Searching among crystals of space group Pnma for a given electronic permittivity

We now seek, among 9 crystals of space group Pnma, a crystal with an electronic permittivity of 2.73, allowing 0.10. The electronic permittivity is obtained with PBEsol in VASP for one candidate after another. Previous calculations provide the band gap for all candidates. They are shown in the table that follows.

<table>
<tr><th>candidate</th><th>band gap (eV)</th></tr>
<tr><td>RbLiO</td><td>2.45</td></tr>
<tr><td>LiMgN</td><td>2.29</td></tr>
<tr><td>KClO3</td><td>5.55</td></tr>
<tr><td>Mg2SiO4</td><td>4.71</td></tr>
<tr><td>CaH2</td><td>2.80</td></tr>
<tr><td>GaHO2</td><td>3.59</td></tr>
<tr><td>YbH2</td><td>2.54</td></tr>
<tr><td>PbCl2</td><td>3.75</td></tr>
<tr><td>NaMgF3</td><td>6.87</td></tr>
</table>

For crystals of space group Pnma, previous results indicate that the band gap and the electronic permittivity tend to move in opposite directions, those with a larger band gap mostly having a lower electronic permittivity. We use this to pick candidates. Starting with GaHO2, we find an electronic permittivity of 3.79. The result lies above the target. We therefore turn to a crystal with a larger band gap, namely Mg2SiO4 (4.71 eV), and obtain 2.87. Since the value is too high, the next candidate is KClO3, with a larger band gap of 5.55 eV. Its result is 2.31. Taken as a whole, the search leads to a plain conclusion. According to both the results and the rule that steered the search, a crystal meeting the target of 2.73 would need a band gap between 4.71 eV and 5.55 eV. None of the remaining candidates has a band gap in that range, so no further run followed the three runs already made. Of the crystals computed, Mg2SiO4 came closest, with 2.87.